Which of 12 crystals that contain nickel has a mean nearest-neighbour distance of 2.776 Å, within 0.030 Å? The mean nearest-neighbour distance is calculated for one candidate at a time, with r2SCAN+rVV10 in VASP 6.6.1.

The candidates and their known values of the mean atomic mass are given below.

```
candidate    structure  mean atomic mass (u)
NiPtSi2           P4mm                    77
FeCo3Ni3Pt        P4mm                    75
FeNi3             R-3m                    58
NiH2O2           P-3m1                    19
NiO             P4/nmm                    37
MnFeCo3Ni3        P4mm                    58
Li3Ni3RuO8        R-3m                    28
ZrNi4Cu          F-43m                    65
NiAg2Sn        Heusler                    98
Ti4Ni3PtGe4      P-43m                    71
NiMo            P4/mmm                    77
Ba2NiMoO6        Fm-3m                    53
```

Within crystals that contain nickel, those with a higher mean atomic mass have mostly shown a larger mean nearest-neighbour distance in earlier results, and this guides the search. We start with Ti4Ni3PtGe4, which gives 2.453 Å. This is too low, so a crystal with a higher mean atomic mass is tried next: NiAg2Sn, whose mean atomic mass is 98 u. It gives 2.778 Å. With this result, the search has found its crystal after two runs.